### Selecting a crystal by density among crystals with the rock-salt structure

Among 13 crystals with the rock-salt structure, a crystal with a density of 4.35 g/cm³, within 0.20 g/cm³, is sought. Each density comes from a PBE+D3(BJ) calculation in the unnamed plane-wave code, done one candidate after another.

The mean atomic mass of each candidate is already known and is listed below.

\begin{tabular}{lr}
\hline
candidate & mean atomic mass (u) \\
\hline
BiTe & 168.3 \\
SnAs & 96.8 \\
LiCl & 21.2 \\
NaCl & 29.2 \\
SrO & 51.8 \\
PbS & 119.6 \\
MgSe & 51.6 \\
LaS & 85.5 \\
GeSe & 75.8 \\
ZrS & 61.6 \\
KF & 29.0 \\
TaC & 96.5 \\
LiF & 13.0 \\
\hline
\end{tabular}

Among crystals with the rock-salt structure, a higher mean atomic mass has mostly gone with a higher density in earlier results. The search uses this as a guide.

ZrS is the first candidate. Its density is 5.93 g/cm³.

Too high. Next comes MgSe, whose mean atomic mass is lower at 51.6 u, and it gives 4.30 g/cm³.

With the target of 4.35 g/cm³ met within the tolerance, this crystal is the one that was looked for.